Using VASP 6.6.1 with PBEsol, I determine at which pressure the mean nearest-neighbour distance of Mn3Co2Ni7 (Pmmm) is 2.441 Å, to within 0.002 Å. I can run the calculations only at the following settings: 0, 4, 8 and 12 GPa.

The first run, at 0 GPa, gives 2.459 Å. The result so far is too high. Since pressure usually brings the atoms closer together, I move to 8 GPa, which gives 2.428 Å. I estimate the target at about 4.6 GPa with a straight line through the previous two runs. Running at 4 GPa, the nearest setting, I obtain 2.442 Å. That meets the target of 2.441 Å within the tolerance, and the search ends after three runs.